The task: among 9 crystals of two elements, find one with a Fermi velocity of 5.90 ×10⁵ m/s, within 0.20 ×10⁵ m/s. Each candidate takes a PW91 calculation in ABINIT 10.8.3, run one after another. The crystal structures were relaxed beforehand with another method, PBE. This table lists the known mean atomic mass of each candidate.

| candidate | mean atomic mass (u) |
|---|---|
| HfTa (P4/mmm) | 179.7 |
| VW (CsCl type) | 117.4 |
| TiW (P4/mmm) | 115.9 |
| TiS (NiAs type) | 40.0 |
| FeNi (R-3m) | 57.3 |
| TcN (NiAs type) | 55.5 |
| NbN (wurtzite) | 53.5 |
| WMo (Cmmm) | 139.9 |
| PdGe (zinc blende) | 89.5 |

We can use a trend from earlier results: in crystals of two elements, a higher mean atomic mass usually comes with a higher Fermi velocity. We start with FeNi. Its Fermi velocity comes out as 3.45 ×10⁵ m/s. Too low. We pick a crystal with a higher mean atomic mass, TiW (115.9 u), and get 3.91 ×10⁵ m/s. The result is below the target, so we move to a higher mean atomic mass. The crystal WMo, at 139.9 u, gives 7.56 ×10⁵ m/s. A straight line through the last two results puts the target at a mean atomic mass of about 129.0 u. Of the crystals left, VW (117.4 u) comes nearest, and it gives 5.83 ×10⁵ m/s. This is the crystal we were looking for.